Target band gap for Mg2PN3 (Cmc2_1), varying the biaxial strain in the (100) plane

Goal: find the biaxial strain in the (100) plane at which the band gap of Mg2PN3 (Cmc2_1) reaches 4.642 eV, within 0.020 eV. Calculations with mBEEF in VASP answer this. Structures were relaxed beforehand with HSE06. Possible settings: -2.4, -1.2, 0, +1.2 and +2.4 % only.

The first run, at 0 %, gives 4.572 eV.

The result lies below the target, so a second run at -2.4 % is needed to find the direction. It gives 4.767 eV.

The last two runs give a linear estimate of about -0.9 %. Nearest available: -1.2 %, with 4.683 eV.

The target of 4.642 eV is bracketed by -1.2 % and 0 %, adjacent settings whose results both fall outside the tolerance. The nearer one is -1.2 % (4.683 eV). By straight-line interpolation the target would be reached at about -0.8 %.